Using VASP with PBEsol, I looked for the biaxial strain in the (0001) plane at which the density of LaPd2 (P6/mmm) came to 8.89 g/cm³, allowing a deviation of 0.02 g/cm³. Runs were possible at -2, -1, 0, +1 and +2 % and at no other settings.

My first run was at +2 %. It gave 8.86 g/cm³. Since stretching a crystal usually lowers its density and the current value was too low, the next run went to 0 %. That run gave 8.97 g/cm³.

From a linear estimate based on the last two runs, the target lay at about +1.5 %. I used +1 %, the nearest setting available, and got 8.94 g/cm³. The search ended without a match. 8.89 g/cm³ lay between the results for the neighbouring settings +1 % and +2 %, yet both missed it by more than the tolerance. I reported +2 %, which gave 8.86 g/cm³, as the closest. Linear interpolation between the two put the target at roughly +1.6 %.